Calculations with PBE, performed in GPAW, are used to locate the biaxial strain in the (001) plane at which Ti2VWSi4 (Pmm2) has a volume per atom of 14.44 Å³, within 0.01 Å³. Within this study, a crystal can be computed at -2.25, -1.5, -0.75 and 0 % only.

At 0 %, the starting point, the calculation returns 14.52 Å³. It is well established that stretching a crystal usually gives it more volume. As the current result was too high, the setting −1.5 % was the sensible next choice, and it returned 14.36 Å³. A straight line through the last two runs reaches the target at about −0.75 %. The nearest available setting is −0.75 %, which gives 14.44 Å³. This meets the target within the tolerance, and three runs were needed in all.